### Searching crystals that contain aluminium for a given transverse speed of sound

Which of 9 crystals that contain aluminium has a transverse speed of sound of 4.223 km/s, within 0.080 km/s? The transverse speed of sound is calculated for one candidate at a time, with PET-MAD-S 1.6 in UPET 0.3.1. For each candidate, the mean nearest-neighbour distance is already available from earlier calculations.

\begin{tabular}{lrr}
\hline
candidate & structure & mean nearest-neighbour distance (Å) \\
\hline
Al2GaInSbAs3 & P1 & 2.51 \\
Zr2TiAl & P4/mmm & 3.00 \\
ZrAl & P4/mmm & 2.98 \\
Th2Al & I4/mcm & 3.11 \\
Al5Ga3Sb4As4 & Pm & 2.53 \\
AlCd2AgSe4 & I-42m & 2.49 \\
Al4GaP5 & I-4 & 2.37 \\
AlIn3As4 & P-43m & 2.54 \\
AlGa4P4N & Cm & 2.19 \\
\hline
\end{tabular}

Among crystals that contain aluminium, a larger mean nearest-neighbour distance mostly goes with a lower transverse speed of sound, according to earlier results. The search uses this to choose the next candidate.

For Al2GaInSbAs3, the first candidate, the calculated transverse speed of sound is 2.625 km/s. The result lies below the target. The next candidate therefore has a smaller mean nearest-neighbour distance: Al4GaP5, at 2.37 Å, which gives 4.214 km/s. The search is complete. The 4.214 km/s found for Al4GaP5 lies within the tolerance.